Task: find the strain along [111] under uniaxial stress at which the volume per atom of Be2C (antifluorite) reaches 6.663 Å³, within 0.008 Å³. Calculations use r2SCAN in the unnamed code. We can run at -2.25, -1.5, -0.75 and 0 % and at no other setting.

First run, at −2.25 %: 6.607 Å³. The value so far is too low. Since stretching a crystal usually gives it more volume, the next setting is −0.75 %. It gives 6.684 Å³. The last two points, joined by a straight line, hit the target near −1.16 %. Next run: −1.5 %. Result: 6.646 Å³. The target 6.663 Å³ sits between the results for −1.5 % and −0.75 %. These settings are neighbours, and no setting lies between them. Neither result is within the tolerance. Best result: 6.646 Å³, from −1.5 %. Estimated crossing point on a straight line: about −1.16 %.